There are 13 films with (001) faces to choose from. We want an ionisation energy of 6.581 eV, with a tolerance of 0.100 eV. Quantum ESPRESSO computes one candidate at a time with PBE.

The mean nearest-neighbour distances below are taken from earlier calculations, one per candidate.

| candidate | crystal structure | film | mean nearest-neighbour distance (Å) |
|---|---|---|---|
| ScAlO3(001) | C2/m | 17.3 Å | 1.8313 |
| SiO2(001) | – | 7 Å, O at the surface | 1.5864 |
| Sc2AlN3(001) | – | 14 Å, Al at the surface | 2.1284 |
| Al2O3(001) | C2/m | 22.0 Å | 1.7921 |
| TiO2(001) | P2_1/c | 5.0 Å | 1.8171 |
| BaO2(001) | I4/mmm | 10.4 Å | 1.9081 |
| TiNbO4(001) | P2_1/c | 5.1 Å | 1.8907 |
| BaAg2SnS4(001) | I222 | 4.2 Å | 2.5231 |
| ZrHfO4(001) | P2_1 | 15.8 Å | 2.0606 |
| HfTiO4(001) | P2_1/c | 10.4 Å | 1.9067 |
| KSClO3(001) | – | 7 Å, S at the surface | 1.7935 |
| HfO2(001) | P2_1/c | 10.5 Å | 2.0076 |
| LuScO3(001) | C2/m | 11.7 Å | 2.0991 |

For films with (001) faces, mean nearest-neighbour distances and ionisation energies mostly move in opposite directions in earlier results. So a larger mean nearest-neighbour distance points to a lower ionisation energy. The choice follows this rule.

1. The search begins with Sc2AlN3(001). It gives 5.302 eV.
2. The value is too low. We choose TiNbO4(001), whose mean nearest-neighbour distance is smaller, at 1.8907 Å. It returns 4.392 eV.
3. TiNbO4(001) did not behave as expected. Its value moved away from the target. The mean nearest-neighbour distance alone does not decide the result. We continue. Because the last result falls short of the target, SiO2(001) is taken next for its smaller mean nearest-neighbour distance of 1.5864 Å. Its result is 8.074 eV.
4. Draw a straight line through the last two points. It meets the target near a mean nearest-neighbour distance of 1.7098 Å. Al2O3(001) is closest, at 1.7921 Å, and yields 6.550 eV.

6.550 eV is close enough to 6.581 eV. So Al2O3(001) is the answer, found after four runs.